Which value of the biaxial strain in the (11-20) plane gives CrInO3 (R3c) the wanted strain normal to the plane

This section finds the biaxial strain in the (11-20) plane that gives CrInO3 (R3c) a strain normal to the plane of -1.3 %, within 0.2 %. All runs used PET-OMat-S as implemented in UPET. Only -2, -1, +1 and +2 % are available as settings for the runs.

The first run, at +2 %, gives -1.7 %. It is known that a crystal that is stretched in a plane usually gets thinner across it. The result so far was too low, so the next setting was -1 %. This gave 0.8 %.

The results at -1 % and +2 % bracket the target. A run at +1 %, between them, gives -0.8 %. No available setting reaches -1.3 % within the tolerance. The two neighbouring settings +1 % and +2 % give results on either side of it. Of these, +2 % is closer, with -1.7 %. Linear interpolation places the target at about +1.6 %.